There are 15 crystals of space group P1 to choose from. We want one with a density of 8.749 g/cm³, give or take 0.300 g/cm³. We calculate one candidate at a time with PET-OMAD-S in UPET 0.3.1. For each candidate, the mean atomic mass is known in advance. The values are listed here.

| candidate | mean atomic mass (u) |
|---|---|
| GeSnBi2Te5 | 138.6 |
| TaNbMo2As8 | 88.8 |
| Nb8As7P | 81.2 |
| K3NaH4S4 | 22.7 |
| Cu2HgPbSeS3 | 88.8 |
| In4B2As3P3 | 66.5 |
| HfTa2Nb2C5 | 78.6 |
| TiTaNbCN2 | 60.3 |
| Ga4In2Sb3AsP2 | 84.2 |
| Cu2Au3Sn | 139.5 |
| Mg4HfSi2SnN8 | 35.2 |
| Si8Ge2SnC | 41.7 |
| AlIn5AsP5 | 69.2 |
| Zn4Si2GeSnN8 | 38.8 |
| Zn4SiGe3N8 | 38.7 |

Among crystals of space group P1, a higher mean atomic mass mostly goes with a higher density. This is known from earlier results. It guided my choice.

For Mg4HfSi2SnN8, the first candidate, we get 4.816 g/cm³. Since the result is too low, we look for a higher mean atomic mass. HfTa2Nb2C5 has 78.6 u. Its result is 11.662 g/cm³. Fitting a straight line to the last two results, we expect the target at a mean atomic mass of about 60.1 u. The best match left is TiTaNbCN2, with 60.3 u. This gives 9.007 g/cm³. The value is close enough to 8.749 g/cm³. This crystal is the answer.